**Tuning the strain along [010] under uniaxial stress to reach a chosen volume per atom for Al6NiCu2Ru3 (Cmmm)**

Task: find the strain along [010] under uniaxial stress that gave Al6NiCu2Ru3 (Cmmm) a volume per atom of 12.665 Å³, to within 0.010 Å³. The calculations were done with PBEsol in VASP 6.6.1. The available settings were -3.6, -2.4, -1.2 and 0 %, and no calculations were made between or beyond them.

At 0 %, the first calculation gave 12.887 Å³. At this stage the value was too high. It is known that stretching a crystal usually gives it more volume. The search therefore continued with -2.4 %, and the result was 12.734 Å³.

From the last two runs, a linear estimate put the target at about -3.5 %. The nearest setting we could use was -3.6 %. It gave 12.668 Å³. This was within the tolerance of the target, and the search ended after three runs.